**Finding the biaxial strain in its plane that gives MoTe2 (single layer) a chosen band gap**

For MoTe2 (single layer), we look for the biaxial strain in its plane that gives a band gap of 1.460 eV, accepting a deviation of 0.010 eV. The runs are done with VASP 6.6.1 at the HSE06 level. All structures come from a preceding relaxation carried out with PBE. Keep in mind that calculations are possible at -1, -0.5, 0, +0.5 and +1 % and at no other settings.

The first run, at +0.5 %, gives 1.504 eV. The value is above the target. A single run does not show the direction, so we try +1 % next and obtain 1.458 eV. The result is within the tolerance, which completes the search. In total we made two runs.